Which of the 13 crystals of space group C2/m has a volume per atom of 14.3 Å³, within 0.5 Å³, is found by calculating candidates in turn with revPBE+D3(BJ) in CP2K. The table below gives the known mean atomic mass of each candidate.

```
candidate,mean atomic mass (u)
AlCl3,33.3
Mg2As2O7,28.2
As2S3,49.2
Al2O3,20.4
SbSeS,77.6
Zn3CdF8,38.4
Mg3CdF8,28.1
In2Ge2O7,44.3
As2Te3,106.5
Zn2As2O7,35.7
MgSiO3,20.1
InS,73.4
Ca10ZnCdO12,32.1
```

Among crystals of space group C2/m, a higher mean atomic mass has mostly gone with a larger volume per atom in earlier results. The search uses this as a guide.

For InS, the first candidate, the calculated volume per atom is 22.5 Å³.

The value is above the target. The next candidate, Zn2As2O7, has a lower mean atomic mass of 35.7 u and yields 12.2 Å³.

Linear estimate: mean atomic mass about 43.4 u. Nearest remaining candidate: In2Ge2O7, 44.3 u. Result: 13.3 Å³.

Fitting a straight line to the last two results gives a mean atomic mass of roughly 52.1 u. Of those left, As2S3 (49.2 u) is nearest, and its value is 19.4 Å³.

After four runs, the search stops here. The rule and the results so far place the mean atomic mass of the wanted crystal between 44.3 u and 49.2 u. No untried candidate has a mean atomic mass in that range. The closest value came from In2Ge2O7, with 13.3 Å³.